# Finding a target maximum zone-centre phonon frequency without LO shift among crystals of the Cu3Au type

Which of 8 crystals of the Cu3Au type has a maximum zone-centre phonon frequency without LO shift of 174.05 cm⁻¹, within 3.00 cm⁻¹? The maximum zone-centre phonon frequency without LO shift is calculated with revPBE in SIESTA 5.4.2, one candidate at a time. For all candidates, the mean atomic mass is known in advance. It is given below.

| candidate | mean atomic mass (u) |
|---|---|
| Pd3Sn | 109.5 |
| HfIr3 | 188.8 |
| LiPd3 | 81.5 |
| AuPd3 | 129.1 |
| NbIr3 | 167.4 |
| ZrIr3 | 167.0 |
| LuMg3 | 62.0 |
| MgPd3 | 85.9 |

Earlier work on crystals of the Cu3Au type shows a trend. A higher mean atomic mass mostly comes with a lower maximum zone-centre phonon frequency without LO shift. The next candidate is chosen with this in mind. First comes AuPd3. Its result is 178.60 cm⁻¹. The result is too high. We turn to a higher mean atomic mass and choose ZrIr3 (167.0 u). It yields 202.45 cm⁻¹. The result for ZrIr3 moved away from the target. This goes against the rule of thumb. So the mean atomic mass is not all that counts. The search goes on. Since the result is too high, HfIr3 comes next. Its mean atomic mass of 188.8 u is higher. The calculation gives 174.42 cm⁻¹. The crystal matches the target within the tolerance. The search ends.